## Searching crystals that contain lead for a given mean nearest-neighbour distance

Here the aim is to find, among 11 crystals that contain lead, one with a mean nearest-neighbour distance of 2.476 Å, within 0.030 Å. The calculations use PET-OMat-S in UPET 0.3.1 and cover one candidate at a time. For each candidate, the known mean atomic mass is listed below.

| candidate | mean atomic mass (u) |
|---|---|
| Mg4PbBi2P2 (P4/mmm) | 87.15 |
| ZrFePb2O6 (Fm-3m) | 65.75 |
| Pb4Te3Se (P4/mmm) | 161.32 |
| Lu2Pd2Pb (P4/mbm) | 154.00 |
| CdPb3Se4 (R-3m) | 131.24 |
| MnPb2TeSe2 (P3m1) | 125.81 |
| Si3Ge5SnPb (Cm) | 77.33 |
| ZrNbPb2O6 (P4/mmm) | 69.45 |
| Si5Ge5Pb2 (P3m1) | 76.50 |
| Si2PbC3 (Imm2) | 49.90 |
| ZrCuPb (P6_3/mmc) | 120.66 |

For crystals that contain lead, a higher mean atomic mass mostly goes with a larger mean nearest-neighbour distance. The search uses this as a guide.

The first calculation is for Si2PbC3. Its mean nearest-neighbour distance is 1.946 Å. This lies below the target. A crystal with a higher mean atomic mass is tried next: ZrCuPb, at 120.66 u. The result is 2.812 Å. By a linear estimate, the target needs a mean atomic mass of about 93.21 u. Among the remaining crystals, Mg4PbBi2P2 is closest (87.15 u). It gives 2.737 Å. This lies above the target. A crystal with a lower mean atomic mass is tried next: ZrFePb2O6, at 65.75 u. The result is 2.175 Å. On a straight line through the last two points, the target lies at a mean atomic mass of about 77.21 u. Si3Ge5SnPb, with 77.33 u, is nearest among those left. Its result is 2.484 Å. This crystal is the one sought. The search took five runs.